The search concerns which of 11 crystals that contain sulfur has a band gap of 1.119 eV to within 0.070 eV. Candidates are evaluated one by one using revPBE in ABINIT. The crystal structures had been relaxed beforehand with PBEsol.

The candidates are listed below together with their known mean atomic masses.

| candidate | structure | mean atomic mass (u) |
|---|---|---|
| MgHg4S5 | I-4m2 | 99 |
| Cd3HgTe3S | R3m | 119 |
| AlInS3 | R3c | 48 |
| ZrTi3S4O4 | Cm | 36 |
| Ba2CaReS6 | I4/m | 69 |
| MgAl2S4 | spinel | 30 |
| In2S3 | R-3c | 65 |
| Sr2CaReS6 | I4/m | 59 |
| Cd3HgTe2SeS | Cm | 113 |
| LiAlS2 | P3m1 | 25 |
| AlIn3S6 | R3 | 56 |

Earlier results for crystals that contain sulfur show that a higher mean atomic mass mostly goes with a smaller band gap, and this trend is used to guide the choice of candidates. In2S3 is calculated first and gives 0.636 eV. Since this result is too low, a crystal with a lower mean atomic mass is selected next: AlInS3, with 48 u, which gives 1.721 eV. A straight line through the last two results places the target at a mean atomic mass of about 57 u. Of the remaining candidates, AlIn3S6 (56 u) lies closest and gives 1.092 eV. With this value, the target of 1.119 eV is reached, and this crystal was taken as the answer after three runs.